Which of 8 crystals that contain chlorine has a refractive index of 1.653, to within 0.030? The refractive index is calculated with PBE+D3(BJ) in VASP, one candidate at a time.

Values of band gap for the candidates come from earlier calculations and are given below.

| candidate | structure | band gap (eV) |
|---|---|---|
| Au4Br3Cl | Imm2 | 1.69 |
| SiPCl | Ima2 | 1.40 |
| AlGaCl6 | C2 | 3.72 |
| CaCl2 | R-3m | 5.17 |
| HgH4C4N2Cl2 | C2/m | 2.28 |
| CaMgCl4 | P2/m | 4.96 |
| Cs2CaH2Cl2 | P4/mmm | 3.73 |
| MgCl2 | Pmma | 4.36 |

Among crystals that contain chlorine, a larger band gap has mostly gone with a lower refractive index in earlier results. The search uses this as a guide, within crystals that contain chlorine.

The first candidate is SiPCl, with a refractive index of 2.351.

Too high. The next candidate should have a larger band gap, so CaCl2 (5.17 eV) is tried. It gives 1.682.

Having found the crystal that meets the target, the search stops after two runs.